At which pressure does the Fermi velocity of TaC (rock salt) reach 9.84 ×10⁵ m/s, within 0.01 ×10⁵ m/s? This is determined here through PBEsol calculations in the unnamed code. Results can be obtained at 0, 5, 10 and 15 GPa. Intermediate or additional settings are not available.

At 0 GPa, the initial calculation yields 9.64 ×10⁵ m/s.

An extreme setting was used for the first run, and the resulting value fell short of the target. The remaining settings all lie on one side of it. Of these, 5 GPa came next and gave 9.74 ×10⁵ m/s.

The straight line through the previous two results meets the target at about 10.0 GPa. Taking the nearest available setting, 10 GPa, the value obtained is 9.84 ×10⁵ m/s.

The value is sufficiently close to the target of 9.84 ×10⁵ m/s, and the search is complete after three runs.